At what pressure does the volume per atom of TiO2 (Pnma) come to 10.10 Å³, within 0.10 Å³? Calculations with r2SCAN+rVV10 in the unnamed code answer this. The available settings are limited to 0, 5, 10 and 20 GPa.

Our first try is at 0 GPa, which gives 11.10 Å³. Our current value is too high, and pressure lowers the volume per atom. The search therefore moves to 5 GPa, which gives 10.55 Å³. From a straight line through the previous two runs, the estimate is about 9.1 GPa. The next run is at 10 GPa, as near to it as we can get, giving 10.14 Å³. That is within the tolerance, so the search ends here.